Which of 11 crystals that contain beryllium has a minimum direct gap of 4.49 eV, within 0.20 eV? The minimum direct gap is calculated for one candidate at a time, with r2SCAN in the unnamed code.

We start from earlier calculations. They give the following volume per atom for the candidates.

| candidate | structure | volume per atom (Å³) |
|---|---|---|
| BeAg2SnSe4 | I-4 | 24.508 |
| BeCd4Te4Se | R3m | 31.389 |
| SrBe3O4 | P-62c | 10.156 |
| CaBe3O4 | P-62c | 9.736 |
| BeSn2Pb3Te6 | C2/m | 32.062 |
| Be4CdTe5 | I-4m2 | 24.883 |
| BeSiN2 | Pna2_1 | 8.335 |
| BeO | wurtzite | 6.849 |
| BeTeO4 | I-4 | 14.821 |
| MgBeC4 | Cmmm | 11.335 |
| ZnBe3Te2S2 | R3m | 19.773 |

Earlier results for crystals that contain beryllium show a trend. Those with a larger volume per atom mostly have a smaller minimum direct gap. This guides the choice.

1. We start with BeSiN2. The result is 5.96 eV.
2. Above target, so the search turns to a larger volume per atom. BeTeO4 has 14.821 Å³ and gives 3.77 eV.
3. Linear estimate: volume per atom near 12.689 Å³. Of the remaining crystals, MgBeC4 is closest (11.335 Å³). The calculation gives 2.94 eV.
4. This goes against the rule of thumb. MgBeC4 moved the result away from the target. Other factors matter besides volume per atom. The search continues. To bring the value up toward the target, we try a smaller volume per atom. CaBe3O4, at 9.736 Å³, gives 4.44 eV.

That is close enough to 4.49 eV. The search ends after four runs.